We now ask at which pressure the volume per atom of Cu (hcp) reaches 11.806 Å³, to within 0.030 Å³, and we answer this with calculations using EAM in LAMMPS 22 Jul 2025. In answering this, we are restricted to the settings at which a run can be made, namely 0, 3, 6 and 9 GPa.

Our first run is made at 6 GPa and returns 11.579 Å³. So far the result is too low. Physics tells us that pressure lowers the volume per atom, and following that hint we move to 0 GPa, where the value comes out at 12.045 Å³. A straight line through the last two runs reaches the target at about 3.1 GPa. The nearest available setting is 3 GPa, which gives 11.804 Å³. The result therefore lies close enough to the target of 11.806 Å³, and we stop after three runs.